Search over the pressure for a target density of IrO2 (rutile)

Using r2SCAN in the unnamed code, we searched for the pressure at which the density of IrO2 (rutile) came to 11.810 g/cm³, within 0.010 g/cm³. The only settings at which runs could be carried out were 0, 1.5, 3 and 6 GPa.

The first setting tried was 1.5 GPa, and the result was 11.756 g/cm³. At this point the value was too low. From physics, pressure raises the density. Following this, 6 GPa was run next and gave 11.929 g/cm³. A linear estimate from the last two runs put the target at about 2.9 GPa. The closest setting available was 3 GPa, and the run there gave 11.815 g/cm³. As this was close enough to 11.810 g/cm³, the search was finished.